Searching crystals of space group I-4 for a crystal with the wanted band gap

Which of 11 crystals of space group I-4 has a band gap of 0.78 eV, to within 0.10 eV? I answer it with LDA in VASP, one candidate after another. For the structures, I rely on relaxations done with r2SCAN before the present calculations. For each candidate, the mean atomic mass is already known. The table gives it.

| candidate | mean atomic mass (u) |
|---|---|
| Ag2AsPN4 | 47.21 |
| MgCdPb2Sb4 | 129.77 |
| MgCdPb2N4 | 75.89 |
| MgCdPb2As4 | 106.35 |
| CaMgSi2P4 | 30.56 |
| ZnCu2GeSe4 | 72.62 |
| BaZrHfPbO6 | 71.02 |
| MgCdPb2P4 | 84.38 |
| ZnIn2Se4 | 87.27 |
| BaMgZrHfO6 | 52.73 |
| Sc2AlGaN4 | 30.33 |

For crystals of space group I-4, earlier results show the band gap mostly falling as the mean atomic mass rises. I use this to pick the next candidate.

I start with MgCdPb2As4, which gives 0.00 eV. The result falls short, so a crystal with a lower mean atomic mass comes next. For ZnIn2Se4 (87.27 u) I get 0.85 eV. This meets the target 0.78 eV within the tolerance, and the search ends with this crystal.